Problem: which of 9 crystals that contain silicon has a formation energy of -0.7709 eV/atom, within 0.1000 eV/atom? The formation energy is calculated for one candidate at a time with r2SCAN in VASP 6.6.1.

We start from the mean atomic mass, which is known for all candidates:

```
candidate           mean atomic mass (u)
ZrHf4Ti2IrSi8 (Pm)                 82.36
SrSi2Ge2 (P-3m1)                   57.81
ZrSi2GeO8 (P-1)                    29.00
Zr2SiGeO8 (Pmmm)                   34.26
Zr2SiGeTe8 (Pmmm)                 108.66
YRe2SiC (Cmcm)                    100.28
LuYSiGeO7 (P1)                     43.33
ZrHfSiO6 (P3m1)                    43.75
WSiGe (C2/m)                       94.85
```

Since earlier results for crystals that contain silicon show that a higher mean atomic mass mostly comes with a higher formation energy, the mean atomic mass serves as a guide.

We begin with ZrHfSiO6 and obtain -3.0657 eV/atom. As the value falls short of the target, the next candidate should have a higher mean atomic mass. This is WSiGe, at 94.85 u, which gives -0.0752 eV/atom. The last two results, joined by a straight line, point to a mean atomic mass of about 82.96 u. Nearest among those left is ZrHf4Ti2IrSi8 (82.36 u), which yields -0.7375 eV/atom. With this crystal the search ends after three runs.